Finding the pressure that gives Al2HgTe4 (I-4) a chosen lattice parameter c

I tried to determine the pressure at which Al2HgTe4 (I-4) reaches a lattice parameter c of 11.70 Å, allowing a deviation of 0.01 Å. All runs were done with PBEsol in GPAW. Runs were possible only at 0, 1, 2 and 4 GPa, so I had to choose from these values.

I started at 0 GPa and got 11.79 Å. Because pressure usually shortens the lattice parameters, and my value was too high, I tried 2 GPa next and obtained 11.63 Å. Using the last two runs for a linear estimate, I expected the target at roughly 1.1 GPa. At 1 GPa, the closest setting I had, the result was 11.70 Å. Since this lies within the tolerance, I took it as the final result and stopped.